The task is to find, among 15 crystals of space group I-4m2, a crystal whose basal-plane lattice thermal conductivity at 300 K is 40.81 W/(m K) to within 4.00 W/(m K). I run PET-MAD-S 1.6 calculations in UPET for one candidate after another. For each candidate, the Debye temperature is known from earlier calculations and is given here.

| candidate | elastic Debye temperature (K) |
|---|---|
| Zn3Cd2SeS4 | 263 |
| MgZn2SeS2 | 324 |
| AlGa2As3 | 339 |
| Ga2InSb2As | 242 |
| AlIn2N3 | 496 |
| MgHg4S5 | 166 |
| GaB2P3 | 732 |
| Zn3Be2SeS4 | 424 |
| AlGa2N3 | 705 |
| Mg3SeS2 | 325 |
| GaIn2As2P | 276 |
| MgZn4S5 | 354 |
| Al2GaP3 | 489 |
| Al2GaAs2P | 391 |
| Ga2InAsP2 | 334 |

For crystals of space group I-4m2, earlier results suggest that the basal-plane lattice thermal conductivity at 300 K is mostly higher where the Debye temperature is higher. I let this guide the search.

I start with AlGa2N3, whose basal-plane lattice thermal conductivity at 300 K comes out as 134.00 W/(m K). Too high, so the next candidate should have a lower Debye temperature. I pick Mg3SeS2, with 325 K, which gives 21.20 W/(m K). The linear estimate from the last two results is a Debye temperature of about 391 K. Among the remaining crystals, Al2GaAs2P with 391 K is nearest, and its result is 39.93 W/(m K). With this crystal I have found the one with 40.81 W/(m K), after three runs in all.